Sought is the crystal among 14 films with (0001) faces with a surface energy of 0.699 J/m², within 0.070 J/m². The surface energy is calculated one candidate at a time with PET-OMat-S in UPET 0.3.1. For each candidate, the mean nearest-neighbour distance from previous calculations is shown in the table below.

| candidate | crystal structure | film | mean nearest-neighbour distance (Å) |
|---|---|---|---|
| Co(0001) | hcp | 9.9 Å | 2.444 |
| K3Sb(0001) | P6_3/mmc | 16.0 Å | 3.583 |
| Ag(0001) | hcp | 12.0 Å | 2.926 |
| Au(0001) | hcp | 4.8 Å | 2.916 |
| Fe3Ge(0001) | P6_3/mmc | 8.3 Å | 2.510 |
| B6P(0001) | R-3m | 7.9 Å | 1.733 |
| Ag3As(0001) | P6_3/mmc | 9.6 Å | 2.899 |
| Li2AuP(0001) | P6_3/mmc | 15.6 Å | 2.524 |
| Al3Ni2(0001) | P-3m1 | 9.8 Å | 2.423 |
| TiNi3(0001) | P6_3/mmc | 6.2 Å | 2.504 |
| AlN(0001) | P6_3/mmc | 10.4 Å | 1.914 |
| Sr3GaN3(0001) | P6_3/m | 10.7 Å | 2.208 |
| Cu2Sn3(0001) | P6_3/mmc | 12.6 Å | 2.665 |
| In(0001) | hcp | 15.8 Å | 3.337 |

The choice is guided by a trend seen in earlier results for films with (0001) faces: as the mean nearest-neighbour distance rises, the surface energy mostly falls.

First, Co(0001) is calculated. Its surface energy is 2.107 J/m².

Since the value is too high, Ag(0001) is calculated next for its larger mean nearest-neighbour distance of 2.926 Å. The result is 0.693 J/m².

This crystal is therefore the one that was sought, and the search ends.